We seek, among 12 crystals that contain boron, a crystal whose volume per atom is 15.40 Å³, to within 0.50 Å³. Candidates are calculated one after another with PET-OMat-S in UPET 0.3.1. The mean atomic mass of every candidate is already known. The table lists it.

```json
[
  {"candidate": "Ga3InBBi5", "structure": "R3m", "mean atomic mass (u)": 138},
  {"candidate": "AlB3P4", "structure": "P-43m", "mean atomic mass (u)": 23},
  {"candidate": "BSb", "structure": "I4/mmm", "mean atomic mass (u)": 66},
  {"candidate": "Al2B2PN3", "structure": "P3m1", "mean atomic mass (u)": 19},
  {"candidate": "BH3", "structure": "ReO3 type", "mean atomic mass (u)": 3},
  {"candidate": "Mn2WB4", "structure": "Immm", "mean atomic mass (u)": 48},
  {"candidate": "YPd3B", "structure": "Pm-3m", "mean atomic mass (u)": 84},
  {"candidate": "NbB", "structure": "rock salt", "mean atomic mass (u)": 52},
  {"candidate": "MnFeB", "structure": "P4/mbm", "mean atomic mass (u)": 41},
  {"candidate": "InB4Sb5", "structure": "Cm", "mean atomic mass (u)": 77},
  {"candidate": "Ag2B3", "structure": "P6_3/mmc", "mean atomic mass (u)": 50},
  {"candidate": "VBC2", "structure": "P3m1", "mean atomic mass (u)": 21}
]
```

For crystals that contain boron, previous results link the two properties. A higher mean atomic mass usually comes with a larger volume per atom. This guides the choice.

1. The first candidate is Ag2B3. Its volume per atom comes out as 11.83 Å³.
2. The value lies below the target. A higher mean atomic mass is called for, and BSb, at 66 u, gives 15.61 Å³.

The result falls within the tolerance around the target. This crystal is therefore the one looked for, found after two runs.